Here there are 10 crystals of space group F-43m that contain platinum, and the goal is the one whose lattice parameter a comes to 6.17 Å, within 0.02 Å. Each candidate is calculated separately with PET-OMAD-S, using UPET.

Here is the mean atomic mass for each candidate, known before we start:

```json
[
  {"candidate": "NaInPtPb", "mean atomic mass (u)": 135},
  {"candidate": "Be5Pt", "mean atomic mass (u)": 40},
  {"candidate": "Li2InPt", "mean atomic mass (u)": 81},
  {"candidate": "GaAgPtRu", "mean atomic mass (u)": 118},
  {"candidate": "LiPtRhBi", "mean atomic mass (u)": 128},
  {"candidate": "Li2AlPt", "mean atomic mass (u)": 59},
  {"candidate": "LiGaAgPt", "mean atomic mass (u)": 95},
  {"candidate": "LiAgPtSn", "mean atomic mass (u)": 107},
  {"candidate": "Li2GaPt", "mean atomic mass (u)": 70},
  {"candidate": "ZnPt2Sn", "mean atomic mass (u)": 144}
]
```

Among earlier results for crystals of space group F-43m that contain platinum, those with a higher mean atomic mass mostly have a larger lattice parameter a, so that is what guides the choice here.

We start with Li2GaPt, and its lattice parameter a comes out as 5.99 Å. The value is too low. The next choice is therefore LiGaAgPt, which has a higher mean atomic mass of 95 u, and its result is 6.18 Å. So the search stops here, since this crystal is the one we were after, found after two runs.